Tuning the volume per atom of Sr2TiNbO6 (P4/mmm) through the strain along [001] under uniaxial stress

Calculations with PET-MAD-S 1.6 in UPET are used to find the strain along [001] under uniaxial stress at which Sr2TiNbO6 (P4/mmm) has a volume per atom of 12.71 Å³, to within 0.01 Å³. The choice is limited to -1.6, -0.8, 0, +0.8 and +1.6 %, because runs were possible only at these settings.

The search begins at -0.8 %, and the result there is 12.53 Å³. Up to this point the value was too low. It is known that stretching a crystal usually gives it more volume, so the search moved to +0.8 % and obtained 12.65 Å³. A straight line through the last two runs reaches the target at about +1.60 %. The nearest available setting is +1.6 %, which gives 12.71 Å³. This is within the tolerance, so the search ended after three runs.